Strain along [0001] under uniaxial stress as a means to set the volume per atom of Sn3SeS5 (P3m1)

At which strain along [0001] under uniaxial stress does the volume per atom of Sn3SeS5 (P3m1) come to 22.76 Å³, within 0.05 Å³? This is answered with PBE+D3(BJ) in CP2K 2026.2. The available runs are limited to -3, -1.5, 0, +1.5 and +3 %.

At 0 %, the first run gives 23.02 Å³.

The next run uses -1.5 % and gives 22.76 Å³. This choice follows from the last result, which was too high, and from the fact that stretching a crystal usually gives it more volume.

With this, the target is reached. Two runs were needed in total.